To identify which of 12 crystals of three elements has an effective hole mass of 0.826 mₑ within 0.080 mₑ, we compute the effective hole mass of individual candidates sequentially with LAK in VASP. Prior to these calculations, all structures had been relaxed using r2SCAN. Previously calculated values of the band gap are available for all candidates and are reported in the table that follows.

```
candidate          band gap (eV)
In8As5P3 (P2)                0.9
GaAlN2 (Cm)                  3.9
MgZn4O5 (I-4m2)              1.8
KYS2 (R-3m)                  3.0
SiGe4Sn (I-4m2)              0.6
Cd6SeS5 (P3m1)               1.6
TlAg3Se2 (C2/m)              0.9
K3MoI6 (Fm-3m)               2.3
MnGeO3 (R-3)                 2.3
B5Sb3As2 (Imm2)              1.1
Hf2Pb3O7 (I4/mmm)            2.7
MgZn3Cl8 (P1)                5.1
```

Within crystals of three elements, a larger band gap has mostly been found together with a larger effective hole mass in previous results, and this observation informs which candidate is examined next.

1. The initial candidate, SiGe4Sn, returns an effective hole mass of 0.088 mₑ.
2. This result is too low, so a crystal with a larger band gap is chosen next: MgZn4O5, with a band gap of 1.8 eV. It gives 0.844 mₑ.

With this result, the desired crystal has been found after two runs in total.